Finding the share of In replaced by B at which InAs (zinc blende) reaches a target lattice parameter a

At which share of In replaced by B does the lattice parameter a of InAs (zinc blende) reach 5.94 Å, within 0.01 Å? Calculations with HSE06 in VASP are used to find it. The available settings are 0, 3.7, 6.25 and 12.5 %, and runs at any other setting are not possible.

At 0 %, the result is 6.10 Å. Because the first run sat at the edge of the range and its value was too high, the search can only move in one direction. 6.25 % is next and yields 6.02 Å. A linear estimate from the last two runs puts the target near 12.5 %. The next run is at 12.5 %, the closest setting available, and gives 5.94 Å. This matches the target within tolerance. Three runs in total.